Calculations with MACE-MPA-0+D3(BJ), performed in MACE, are used to determine the pressure at which the lattice parameter a of MgH2 (rutile) equals 4.2135 Å to within 0.0090 Å. Within this study, a crystal can be evaluated at 0, 2.5, 5 and 7.5 GPa only.

A first calculation is made at 0 GPa and returns 4.4023 Å.

So far the value is too high. It is known that pressure usually shortens the lattice parameters. The search therefore moves to 5 GPa, and the result is 4.2742 Å.

According to a linear estimate based on the last two runs, the target should be met at about 7.4 GPa. At 7.5 GPa, the nearest setting that can be used, the result is 4.2169 Å.

With this result inside the tolerance, the search is complete after three runs.